The question was at which strain along [111] under uniaxial stress the volume per atom of TaCo3 (Cu3Au type) reached 11.362 Å³, within 0.020 Å³. It was answered with PBEsol calculations in VASP 6.6.1. Runs were available for -3, -1.5, 0, +1.5 and +3 %, and only for these.

The search began at 0 %, which gave 11.544 Å³. The result up to this point was too high, and stretching a crystal usually gives it more volume. The search accordingly moved to −1.5 %, where the value was 11.449 Å³.

A straight line through the last two runs reached the target at about −2.9 %. The nearest available setting was −3 %, which gave 11.361 Å³. The search ended here, since the result was within the tolerance.